Problem: among 11 crystals that contain yttrium, find one with a band gap within 0.20 eV of 1.70 eV. Method: revPBE, in GPAW, calculating one candidate after another. These calculations start from structures that had already been relaxed with r2SCAN. For each candidate, the mean atomic mass is known in advance. It is listed here.

```
candidate,structure,mean atomic mass (u)
YHf2TaO8,I-4,62.9
Cs2YAgBr6,Fm-3m,94.2
Cs2NaYCl6,Fm-3m,59.0
Y2PTe2S,P-3m1,82.7
Y2AsTe2S,P-3m1,90.0
KYS2,R-3m,48.0
Y2SbTe2S,P-3m1,97.8
Y2NbTe2S,P-3m1,93.0
Y3Sc4N7,Cm,38.9
Ba2YTaO6,Fm-3m,64.1
Y3BiSe2O4,Amm2,69.8
```

For crystals that contain yttrium, earlier results suggest that the band gap tends to be smaller when the mean atomic mass is higher. We let this guide the search. We start with Ba2YTaO6. The calculation gives 3.50 eV. Since the value is too high, we look for a higher mean atomic mass. Y2PTe2S, at 82.7 u, gives 0.00 eV. From a straight line through the last two results we estimate a mean atomic mass of 73.7 u. The nearest candidate left is Y3BiSe2O4, with 69.8 u, giving 1.79 eV. We have found the crystal we were looking for, which ends the search.